### Which strain along [0001] under uniaxial stress gives TiTaCo8Cu2 (R3m) the wanted density

At which strain along [0001] under uniaxial stress does the density of TiTaCo8Cu2 (R3m) reach 9.563 g/cm³, within 0.006 g/cm³? We answer this with MACE-MPA-0 calculations in MACE. Only the settings -3, -2, -1 and 0 % are available for runs.

Starting at 0 %, the result is 9.477 g/cm³. So far the result is too low. It is known that stretching a crystal usually lowers its density, so -2 % is the next setting to try. It gives 9.545 g/cm³. The direction was right, the step too short. At -3 %, further on, the result is 9.575 g/cm³. Neither -3 % nor -2 % gives a result within the tolerance, although the target 9.563 g/cm³ lies between them and no setting lies in between. Of the two, -3 % is closer, with 9.575 g/cm³. A linear estimate places the target at about -2.6 %.